# Screening films with (110) faces that contain oxygen for their ionisation energy

Which of 17 films with (110) faces that contain oxygen has an ionisation energy of 9.4 eV, within 0.1 eV? To find out, the ionisation energy is calculated with PBE0@PBE in GPAW for one candidate at a time. The crystal structures used here had been relaxed beforehand with PBE.

Earlier calculations provide the band gap of every candidate. These values are collected in the following table.

| candidate | crystal structure | film | band gap (eV) |
|---|---|---|---|
| NbBO4(110) | I4_1/amd | 4.4 Å | 5.17 |
| HfSnO4(110) | I4_1/amd | 9.6 Å | 4.28 |
| ZrSiO4(110) | I4_1/amd | 7.1 Å | 6.88 |
| SnSiO4(110) | C222_1 | 15.8 Å | 5.04 |
| Al2O3(110) | C2/m | 8.6 Å | 5.69 |
| LaNO4(110) | I4_1/amd | 5.0 Å | 5.65 |
| Na2HgO2(110) | I4/mmm | 4.9 Å | 4.33 |
| ZnO(110) | zinc blende | 8.2 Å | 3.56 |
| Mg2SO(110) | P4/mmm | 4.9 Å | 5.17 |
| MgO(110) | rock salt | 7.5 Å | 4.18 |
| CaO(110) | rock salt | 10.2 Å | 4.34 |
| SiO2(110) | I-42d | 8.9 Å | 6.27 |
| Zn3SO2(110) | Cmc2_1 | 5.2 Å | 4.10 |
| HfSiO4(110) | F-43m | 11.7 Å | 3.34 |
| TaAlO4(110) | C2/m | 10.9 Å | 6.39 |
| Y2Si2O7(110) | C2/m | 10.8 Å | 6.63 |
| Cd2As2O7(110) | C2/m | 5.6 Å | 4.46 |

For films with (110) faces that contain oxygen, earlier results indicate that the ionisation energy is mostly higher where the band gap is larger. The choice of candidates follows this trend.

Starting with Zn3SO2(110), we obtain an ionisation energy of 7.8 eV. The result lies below the target, and we therefore turn to a crystal with a larger band gap: LaNO4(110), whose band gap is 5.65 eV. It gives 7.9 eV. We are below the target, so a crystal with a larger band gap comes next. For ZrSiO4(110), with 6.88 eV, the value is 9.4 eV. This value lies within the tolerance of the target, so this crystal is the one we were looking for.